Searching crystals of space group Pmmm for the desired transverse speed of sound

This section follows a search through 12 crystals of space group Pmmm for a transverse speed of sound of 2.318 km/s, with a tolerance of 0.090 km/s, where each candidate was calculated in turn with SevenNet-0 in SevenNet 0.13.0.

The table below lists the mean nearest-neighbour distance of each candidate, as known from earlier calculations.

| candidate | mean nearest-neighbour distance (Å) |
|---|---|
| Ti2NClF2 | 2.10 |
| Ti2SiSnO8 | 1.92 |
| ZrGeO4 | 1.99 |
| InNiCuAg | 2.72 |
| TaNbW2 | 2.81 |
| Cs2CdPbBr3Cl3 | 2.99 |
| ZrVN2 | 2.18 |
| MnZnNiRh | 2.57 |
| HfSiSn2O8 | 1.97 |
| Zr2SiSnO8 | 1.97 |
| Hf2SiSnO8 | 1.97 |
| HfTi2NbO8 | 2.01 |

Since earlier results for crystals of space group Pmmm mostly pair a larger mean nearest-neighbour distance with a lower transverse speed of sound, candidates were chosen with this in mind.

For Zr2SiSnO8, the first candidate, the calculated transverse speed of sound is 4.019 km/s.

The value is too high, which points to a crystal with a larger mean nearest-neighbour distance, and MnZnNiRh, whose mean nearest-neighbour distance is 2.57 Å, yields 1.673 km/s.

Being too low, the result leads to Ti2NClF2, a candidate with a smaller mean nearest-neighbour distance of 2.10 Å. Its calculation gives 3.810 km/s.

Since the result lies above the target, the next candidate has a larger mean nearest-neighbour distance. It is ZrVN2, at 2.18 Å, and it gives 3.307 km/s.

No untried candidate lies in the range where the search now points. The results so far, read together with the guiding rule, indicate a mean nearest-neighbour distance between 2.18 Å and 2.57 Å for the wanted crystal, and every candidate not yet computed lies outside it. The search therefore concludes here, with MnZnNiRh at 1.673 km/s as the closest result.